Which of 13 crystals of space group P-3m1 that contain copper has a maximum zone-centre phonon frequency without LO shift of 171.4 cm⁻¹, within 8.0 cm⁻¹? The maximum zone-centre phonon frequency without LO shift is calculated for one candidate at a time, with PET-OMAD-S in UPET 0.3.1.

Values of the mean nearest-neighbour distance from earlier calculations are given below for all candidates.

| candidate | mean nearest-neighbour distance (Å) |
|---|---|
| Ti3Ta3Cu2Ru4 | 2.63 |
| CuAuSn2 | 2.67 |
| KLiCu2Te2 | 2.78 |
| Cu2Sn3 | 2.70 |
| Al2CuRu3 | 2.54 |
| Ga3Cu2 | 2.47 |
| ZrCu2N2 | 2.12 |
| CuPtSn2 | 2.65 |
| In3Cu2 | 2.71 |
| Al2CuAu | 2.51 |
| CuAuSb2 | 2.69 |
| HfCu2P2 | 2.35 |
| Al2CuPd | 2.50 |

The choice was guided by earlier results for crystals of space group P-3m1 that contain copper, in which the maximum zone-centre phonon frequency without LO shift is mostly lower where the mean nearest-neighbour distance is larger.

1. CuPtSn2 is calculated first. A maximum zone-centre phonon frequency without LO shift of 228.9 cm⁻¹ is obtained.
2. A crystal with a larger mean nearest-neighbour distance is required, as the last value is too high. In3Cu2, whose mean nearest-neighbour distance is 2.71 Å, yields 166.0 cm⁻¹.

The target of 171.4 cm⁻¹ is matched within the tolerance by this crystal, and the search was closed after two runs.